Finding the biaxial strain in the (001) plane at which Nb8AsP7 (C2) reaches a given density

To find the biaxial strain in the (001) plane that gives Nb8AsP7 (C2) a density of 6.486 g/cm³ within 0.010 g/cm³, I ran PET-MAD-S 1.6 calculations in UPET 0.3.1. The setup allows runs at -0.75, 0, +0.75 and +1.5 % and at no other settings.

Run one, at 0 %: 6.636 g/cm³. The value so far is too high. Since stretching a crystal usually lowers its density, the next run was +1.5 %, which gave 6.485 g/cm³.

This meets the target of 6.486 g/cm³ within the tolerance, and the search stops after two runs. An interpolation between the runs places exactly 6.486 g/cm³ at about +1.490 %.